Density of SrCaZr2O6 (P4/mmm) as a function of pressure

Target: a density of 4.8 g/cm³ ± 0.1 g/cm³ for SrCaZr2O6 (P4/mmm). Parameter varied: pressure. Method: PBEsol, VASP 6.6.1. Calculations can be carried out at the following settings only: 0, 5, 10, 15 and 20 GPa.

Run 1, at 10 GPa, gives 5.1 g/cm³. The current result is too high. It is known that pressure raises the density, so the search moves to 5 GPa, where the value is 5.0 g/cm³.

A straight line through the last two runs reaches the target at about −5.0 GPa. The nearest available setting is 0 GPa, which gives 4.8 g/cm³. That lies within the tolerance, and no further runs are needed.